At which pressure does the lattice parameter a of HfTaNb2N4 (P2/m) reach 5.3496 Å, within 0.0020 Å? Calculations with LDA in VASP 6.6.1 answer this. Values are available at 0, 2.5, 5 and 10 GPa. Other settings have no entries.

First run: at 0 GPa, 5.3624 Å. So far the result is too high. We know that pressure usually shortens the lattice parameters. This points to 5 GPa, which gives 5.3380 Å. By a straight line through the last two points, the target lies at about 2.6 GPa. Nearest setting: 2.5 GPa. Result: 5.3503 Å. This is close enough to 5.3496 Å. The search is complete.